## Strain along [11-20] under uniaxial stress needed to reach a target transverse strain in AlInP2 (R3m)

At which strain along [11-20] under uniaxial stress does the transverse strain of AlInP2 (R3m) reach 0.327 %, within 0.070 %? This is answered here by calculations with GFN1-xTB in tblite 0.8.0. For this question, results exist at -2.4, -1.2, +1.2 and +2.4 % only.

We begin at +1.2 %, where the calculation gives -0.361 %. Because a crystal that is stretched in one direction usually shrinks across it, a result that is too low tells us which side to search on. The next run uses -2.4 % and gives 0.715 %. Drawing a straight line through the last two points gives about -1.1 % for the target. The nearest setting we can use is -1.2 %. It gives 0.361 %. The value is within the tolerance, which completes the search after three runs.